The aim here is to find the pressure that gives Li6BrF5 (P2/m) a minimum direct gap of 6.51 eV, within 0.03 eV. All runs use GLLB-SC, in GPAW 26.7.0. All structures had first been relaxed with PBE. The calculations cover only the settings 0, 2, 4 and 6 GPa.

Starting at 0 GPa, the value is 6.03 eV. Too low a result at the end of the range leaves only one direction open. The first run gave such a result. The next run therefore uses 4 GPa. It yields 6.44 eV. The target is not yet reached, though the step went the right way. The next run at 6 GPa gives 6.60 eV. The best available setting is 4 GPa, with 6.44 eV. It is not within the tolerance of the target, 6.51 eV. The target falls between the results of the neighbouring settings 4 GPa and 6 GPa. Interpolating linearly between them gives about 4.9 GPa.

For reference, the runs are listed below in the order in which they were made.

| pressure (GPa) | minimum direct gap (eV) |
|---|---|
| 0 | 6.03 |
| 4 | 6.44 |
| 6 | 6.60 |